To find which of 13 crystals that contain sulfur reaches a minimum direct gap of 2.537 eV (within 0.100 eV), candidates were run one by one with PW91 in PySCF 2.15.1. Before these calculations, all structures were relaxed using PBEsol.

Listed below is the mean atomic mass of each candidate, known in advance.

| candidate | mean atomic mass (u) |
|---|---|
| Li3BiS3 (R3c) | 47 |
| CdS (wurtzite) | 72 |
| CdSiCS (P3m1) | 46 |
| Cd4Te2SeS (Pm) | 102 |
| ZrS2 (P4_2/nmc) | 52 |
| InBiS3 (R3c) | 84 |
| PbS (rock salt) | 120 |
| Tl3AsSe2S (Cm) | 125 |
| Na2S (antifluorite) | 26 |
| GePbSeS (Pmc2_1) | 98 |
| InS (Pnnm) | 73 |
| AlBiS3 (R3c) | 66 |
| Al2S3 (Cc) | 30 |

As earlier results for crystals that contain sulfur show, a higher mean atomic mass usually means a smaller minimum direct gap. Candidates are chosen with this in mind.

Starting with CdSiCS gives a minimum direct gap of 0.881 eV. The value is below target. A lower mean atomic mass should help, so Na2S (mean atomic mass 26 u) was run next and gives 2.486 eV. This is the crystal the search was looking for, so it ends here.